## Search among crystals that contain fluorine for a target shear modulus

Among 13 crystals that contain fluorine, which one has a shear modulus of 16.10 GPa, within 1.00 GPa? PET-OMAD-S calculations in UPET are run for one candidate at a time.

The table below gives the mean nearest-neighbour distance of every candidate. These values come from earlier calculations.

\begin{tabular}{lrr}
\hline
candidate & structure & mean nearest-neighbour distance (Å) \\
\hline
Rb2NaRhF6 & Fm-3m & 2.21 \\
BaPb3F8 & Pm-3m & 2.57 \\
HfMoO4F2 & Pmmm & 1.91 \\
BaSrF4 & P4/mmm & 2.55 \\
CsCaF3 & cubic perovskite & 2.43 \\
AlInF6 & R-3 & 1.85 \\
PbBrF & P4/nmm & 2.75 \\
K4ClF3 & Pm-3m & 2.83 \\
K4H3F & Pm-3m & 2.75 \\
Cs4ClF3 & Pm-3m & 3.15 \\
K4HF3 & Pm-3m & 2.68 \\
NaHF2 & R-3m & 1.44 \\
Rb4ClF3 & Pm-3m & 2.98 \\
\hline
\end{tabular}

For crystals that contain fluorine, earlier results indicate that the shear modulus is mostly lower where the mean nearest-neighbour distance is larger. The search uses this to decide which candidate to try.

First candidate: HfMoO4F2, with 72.31 GPa. Too high, so the search moves to a larger mean nearest-neighbour distance. Cs4ClF3 has 3.15 Å and gives 9.53 GPa. By a straight line through the two latest results, the target lies near a mean nearest-neighbour distance of 3.02 Å. Rb4ClF3 is closest among the rest, at 2.98 Å, and gives 12.24 GPa. Too low, so the search moves to a smaller mean nearest-neighbour distance. K4ClF3 has 2.83 Å and gives 14.17 GPa. Linear estimate: a mean nearest-neighbour distance of about 2.68 Å. Nearest remaining candidate: K4HF3, with 2.68 Å. Result: 15.77 GPa. This is the one that was looked for, with the target of 16.10 GPa met.